Among 11 crystals of space group P2/m, which one comes to a density of 7.4 g/cm³, within 0.3 g/cm³? To find out, LDA calculations are run in VASP, one crystal at a time. The table below gives the known mean atomic mass of each candidate.

\begin{tabular}{lr}
\hline
candidate & mean atomic mass (u) \\
\hline
FeCoNiPt & 92.1 \\
Mg4ZnCdO6 & 30.9 \\
Fe3Ni3Au2 & 92.2 \\
ReMoC2S2 & 61.7 \\
Zn2Co4AgAu & 83.9 \\
AgMo3 & 98.9 \\
Fe3CoPd8 & 89.8 \\
CuSbBr4 & 84.2 \\
TaPtS4 & 84.0 \\
GePb3 & 173.6 \\
YScB2N4 & 26.4 \\
\hline
\end{tabular}

Earlier results for crystals of space group P2/m show that those with a higher mean atomic mass mostly have a higher density. This guides the choice of the next candidate. For AgMo3, the first candidate, the result is 10.7 g/cm³. That is above the target, so the next candidate has a lower mean atomic mass: ReMoC2S2, at 61.7 u. It gives 7.4 g/cm³. So this crystal meets the target 7.4 g/cm³, and no further candidates need to be checked.